**Search over share of V replaced by W for a target lattice parameter c in VIr (Cmmm)**

This section determines the share of V replaced by W that gives VIr (Cmmm) a lattice parameter c of 2.8163 Å, within 0.0008 Å, from PET-OMat-S calculations in UPET. The available settings are limited to 0, 25, 50, 75 and 100 %.

We start at 50 % and obtain 2.8035 Å. The value falls short of the target. To find the direction, we run a second calculation at 100 %, which gives 2.8007 Å.

Reversing direction, we calculate at 25 % and find 2.8115 Å. The last step went the right way but not far enough, so we continue to 0 %. This gives 2.8160 Å. This value is within the tolerance, which ends the search.